Among 9 crystals of four elements, one with a maximum zone-centre phonon frequency without LO shift of 605.0 cm⁻¹ within 10.0 cm⁻¹ is sought. PET-OMat-S calculations in UPET, one candidate at a time. Below are the bulk moduli of all candidates, as calculated earlier.

| candidate | bulk modulus (GPa) |
|---|---|
| YSc3InN5 (R3m) | 178.1 |
| TaNbAl4Ni2 (Cm) | 138.7 |
| HfNb4C2N3 (R3m) | 268.8 |
| Pd5PtSi2Ge (Amm2) | 160.4 |
| TiTa2Nb2N5 (R-3m) | 279.3 |
| Ge2SnTe2Se (Cm) | 29.3 |
| ZnGeAsP (R3m) | 59.4 |
| Hf2MoCN2 (Imm2) | 256.8 |
| CoNi2WSi8 (P4mm) | 164.5 |

Among crystals of four elements, those with a higher bulk modulus have mostly had a higher maximum zone-centre phonon frequency without LO shift in earlier results, which guides the search.

HfNb4C2N3 first. Its maximum zone-centre phonon frequency without LO shift comes out as 651.7 cm⁻¹. The result is too high, which points to a lower bulk modulus. The next candidate is therefore Hf2MoCN2, with a bulk modulus of 256.8 GPa, and it gives 658.5 cm⁻¹. The result for Hf2MoCN2 runs against the rule of thumb, showing that more than bulk modulus matters. The search continues. Because the last result is too high, the search moves to a crystal with a lower bulk modulus, namely YSc3InN5 (178.1 GPa). The result is 606.5 cm⁻¹. Close enough to 605.0 cm⁻¹, so this is the crystal sought.